Mean nearest-neighbour distance of CaSn (Cmcm) as a function of thickness of a film with (010) faces

Aim: to find the thickness of a film with (010) faces at which the mean nearest-neighbour distance of CaSn (Cmcm) reaches 3.035 Å, within 0.001 Å. Method: LDA calculations in GPAW. Calculations can be carried out at the following settings only: 5.6, 11.3, 16.9 and 22.6 Å.

Run 1, at 5.6 Å, gives 3.058 Å. The first run used an end setting of the range and its result was too high, so only settings on one side remain. The next is 11.3 Å, which gives 3.041 Å. Not far enough yet. The next setting, 22.6 Å, lies further in the same direction and returns 3.032 Å. Bracket: 11.3 Å to 22.6 Å. Next run at 16.9 Å, within the bracket: 3.035 Å. The value is within the tolerance, which ends the search after four runs.

The table below records every run in the sequence in which it was made.

<table>
<tr><th>thickness (Å)</th><th>mean nearest-neighbour distance (Å)</th></tr>
<tr><td>5.6</td><td>3.058</td></tr>
<tr><td>11.3</td><td>3.041</td></tr>
<tr><td>22.6</td><td>3.032</td></tr>
<tr><td>16.9</td><td>3.035</td></tr>
</table>